The task is to find, among 13 crystals that contain barium, a crystal whose refractive index is 2.515 within 0.030. The calculations use PBEsol in the unnamed code. They are done one candidate at a time.

The following table lists the band gap of the candidates. All values come from earlier calculations.

\begin{tabular}{lrr}
\hline
candidate & structure & band gap (eV) \\
\hline
Ba2Ti3PbO9 & P-3m1 & 1.805 \\
BaTe & rock salt & 1.462 \\
Ba3HfTi2O9 & Cmmm & 2.143 \\
Ba2IClF2 & P4mm & 4.333 \\
BaCaHf2O6 & Amm2 & 3.712 \\
BaSnS2 & P2\_1/c & 1.613 \\
Ba3Nb2O8 & R-3m & 4.553 \\
Ba2Al3GaO8 & P3 & 3.735 \\
BaSrTe4O12 & Amm2 & 1.927 \\
BaTiO3 & P4mm & 1.849 \\
BaMgSO & Cmcm & 2.409 \\
Ba4CdO5 & I4/m & 2.097 \\
Ba2ScBiO6 & R-3 & 1.935 \\
\hline
\end{tabular}

Earlier results for crystals that contain barium show a trend. Those with a larger band gap mostly have a lower refractive index. We use this to guide the choice.

We start with Ba2Al3GaO8. The result is 1.778.

Too low. The next choice is BaTe, whose band gap is smaller, at 1.462 eV. Its result is 2.500.

This crystal is the one sought. The search took two runs.